We search for the pressure that brings the volume per atom of SiO2 (C222_1) to 14.49 Å³ ± 0.10 Å³, using HSE06 in the unnamed code. Only 0, 1.5, 3 and 4.5 GPa can be used as settings for the runs.

A first calculation at 0 GPa returns 15.49 Å³.
The value so far is too high. Since pressure lowers the volume per atom, the next run uses 3 GPa, which gives 13.65 Å³.
The last two runs, joined by a straight line, point to about 1.6 GPa. At 1.5 GPa, the nearest setting available, the result is 14.42 Å³.
With the result this close to 14.49 Å³, within the tolerance, no further runs are needed. The search took three runs.